We searched 11 point defects in crystals that contain arsenic for one with a change in volume per atom of 0.6 % (within 0.1 %). Candidates were calculated one after another with PBE in VASP 6.6.1.

Earlier calculations had given the distance to the site's neighbours for every candidate, as shown in the following table.

```
candidate    crystal structure                                                               defect  mean distance to neighbours (Å)
SrAuAs                    Cmcm  Si-doped, +3% biaxial strain in the (10-10) plane, cell of 24 atoms                             2.47
YCuAs2                  P4/nmm                                           Si-doped, cell of 32 atoms                             2.40
Al2AsP                   P-3m1                                           Sn-doped, cell of 48 atoms                             2.77
Tl3AsSe3                   R3m                                            P-doped, cell of 28 atoms                             2.31
Al3In3As5P                P3m1                                           Ge-doped, cell of 36 atoms                             2.58
LaZn2AlAs               P4/nmm                                                               25% Cd                             2.69
Al4Sb2AsP                  R3m                                           Ge-doped, cell of 32 atoms                             2.49
GaInSbAs                   R3m                                            C-doped, cell of 28 atoms                             2.14
In3SbAs2                 I-4m2                                           Te-doped, cell of 30 atoms                             2.94
Ga5In2As2P5                R3m                                                               25% Se                             2.58
ZnGeAsP                    R3m                                           Al-doped, cell of 28 atoms                             2.43
```

We used a trend from earlier results for point defects in crystals that contain arsenic: those with a larger distance to the site's neighbours mostly have a larger change in volume per atom.

The search began with Si-doped SrAuAs. Its change in volume per atom was -1.0 %. Too low. The next candidate, Ge-doped Al3In3As5P, had a larger distance to the site's neighbours of 2.58 Å and came out at 1.0 %. This was too high, so a crystal with a smaller distance to the site's neighbours came next: Ge-doped Al4Sb2AsP, whose distance to the site's neighbours is 2.49 Å. It gave 0.7 %. It was within the tolerance, so this crystal was the one sought and the search stopped.